Among 11 crystals of space group R3m, which one reaches a minimum optical phonon frequency of 44.8 cm⁻¹, to within 4.0 cm⁻¹? Candidates are calculated one by one with PBE in the unnamed code. The mean atomic mass of each candidate is already known and is listed below.

| candidate | mean atomic mass (u) |
|---|---|
| CrAgSe2 | 79 |
| Al2SbP | 52 |
| YSc3InN5 | 41 |
| LiGaTe2 | 83 |
| NaZrS2 | 45 |
| ZnBe3Se3S | 45 |
| AlIn4Sb3As2 | 100 |
| AlInO3 | 38 |
| AlGa2In2Sb5 | 100 |
| ZrSi4C5 | 26 |
| ZnCdTeSe | 96 |

Among crystals of space group R3m, the mean atomic mass and the minimum optical phonon frequency have mostly moved in opposite directions in earlier results: where the mean atomic mass is higher, the minimum optical phonon frequency is usually lower. The search uses this as a guide.

I start with ZnBe3Se3S, which gives 108.5 cm⁻¹. Since the value is too high, a higher mean atomic mass is needed. CrAgSe2 has 79 u and gives 40.9 cm⁻¹. With this, the crystal that meets the target of 44.8 cm⁻¹ is found, and the search ends.